We search 9 crystals of three elements for one with a maximum zone-centre phonon frequency without LO shift of 304 cm⁻¹ (to within 20 cm⁻¹), calculating candidates one by one with r2SCAN in the unnamed plane-wave code. The table below lists the mean nearest-neighbour distance for every candidate, taken from earlier calculations.

| candidate | structure | mean nearest-neighbour distance (Å) |
|---|---|---|
| SrCdSi | P-6m2 | 2.8861 |
| GaI3O9 | P6_3 | 1.8273 |
| ZrTiO4 | I4_1md | 1.9692 |
| SiGe5N8 | I-4 | 1.8035 |
| NiPtSi2 | Pmc2_1 | 2.3165 |
| HgPbS2 | P-4m2 | 2.6516 |
| Mg5SeS4 | C2/m | 2.5880 |
| MgZnO2 | P-4m2 | 1.9679 |
| LiAuTe | Fddd | 2.6761 |

For crystals of three elements, earlier results suggest that the maximum zone-centre phonon frequency without LO shift is mostly lower where the mean nearest-neighbour distance is larger, and the search follows this trend. NiPtSi2 comes first, and its maximum zone-centre phonon frequency without LO shift is 410 cm⁻¹. The value is above the target. The next candidate should have a larger mean nearest-neighbour distance. Mg5SeS4 has 2.5880 Å, and it gives 321 cm⁻¹. That matches the target of 304 cm⁻¹, so this is the crystal sought.